We sought the pressure at which the mean nearest-neighbour distance of Al2GaAs2P (P3m1) reaches 2.3943 Å, within 0.0009 Å, using SevenNet-0+D3(BJ) calculations in SevenNet 0.13.0. Runs can be carried out only at 0, 0.5, 1 and 2 GPa, with no intermediate settings.

The search starts at 0 GPa with a result of 2.4037 Å. It is known that pressure usually brings the atoms closer together. As the value reached so far is too high, the search moves to the side this points to, where 0.5 GPa gives 2.3988 Å. A straight line through the last two runs reaches the target at about 0.96 GPa. The nearest available setting is 1 GPa, which gives 2.3940 Å. The value is within the tolerance, which ends the search.